At which share of Se replaced by Te does BeSe (zinc blende) reach a mean nearest-neighbour distance of 2.3996 Å, within 0.0100 Å? We settle this with LDA calculations done in GPAW. The available settings are 0, 16.7, 50, 83.3 and 100 %, and any answer must come from this list.

The first run, at 50 %, gives 2.2547 Å.

The result falls short of the target, but one run alone cannot show which way to move. We therefore ran 16.7 %, which gives 2.2149 Å.

The last step went the wrong way, so the next run is at 100 %, on the other side. It gives 2.4041 Å.

The value is within the tolerance, and we stopped the search at this point, after three runs in total.